**The strain along [0001] under uniaxial stress at which MoP (WC type) reaches a set mean nearest-neighbour distance**

The task is to find the strain along [0001] under uniaxial stress at which the mean nearest-neighbour distance of MoP (WC type) reaches 2.4668 Å, within 0.0007 Å. Calculations with PBE in ABINIT answer this. Calculations are available only at -0.8, 0, +0.8 and +1.6 %.

The first run is at 0 %. It gives 2.4626 Å. A result that is too low calls for a change of setting. The change is chosen because stretching a crystal usually moves its atoms apart. +0.8 % is taken next. It yields 2.4673 Å. The target of 2.4668 Å is reached within the tolerance. The search ends after two runs.